We seek the strain along [0001] under uniaxial stress that brings the mean nearest-neighbour distance of Si7GeSnC7 (P3m1) to 1.9437 Å, within 0.0006 Å, using MACE-MPA-0 calculations in MACE 0.3.16. Runs can be made only at -1, -0.5, 0, +0.5 and +1 %.

Run 1 (-1 %): 1.9407 Å.
Result so far: too low. Known relation: stretching a crystal usually moves its atoms apart. Next setting accordingly: 0 %. Value: 1.9470 Å.
A straight line through the last two runs reaches the target at about -0.52 %. The nearest available setting is -0.5 %, which gives 1.9439 Å.
The result lies within the tolerance around the target 1.9437 Å. The search stops after three runs.